### Finding the share of Zn replaced by Cu that gives ZnS (zinc blende) a chosen lattice parameter a

We seek the share of Zn replaced by Cu at which ZnS (zinc blende) has a lattice parameter a of 5.335 Å, to within 0.010 Å. The answer comes from LDA calculations run in SIESTA 5.4.2. Calculations are available only at 0, 25, 75 and 100 %.

The first setting tried is 100 %. It gives 5.102 Å. The first run used an extreme setting, and its value was too low. Only settings on one side therefore remain. The next run uses 75 %. It gives 5.163 Å.

A straight line through the last two runs reaches the target at about 5 %. The nearest available setting is 0 %, which gives 5.332 Å. The target of 5.335 Å is thus met within the tolerance. The search ends after three runs.